## Finding the pressure that gives Mn6NiIrN2 (P4/mmm) a chosen volume per atom

The aim is to find the pressure at which Mn6NiIrN2 (P4/mmm) has a volume per atom of 9.961 Å³, within 0.020 Å³. The runs use r2SCAN in the unnamed code. Runs can be made at 0, 2.5, 5 and 10 GPa only.

The first run, at 0 GPa, gives 10.121 Å³. The last result was too high. In general, pressure lowers the volume per atom. This led to 5 GPa as the next setting, with a result of 9.964 Å³. This is close enough to the target. The search took two runs in all.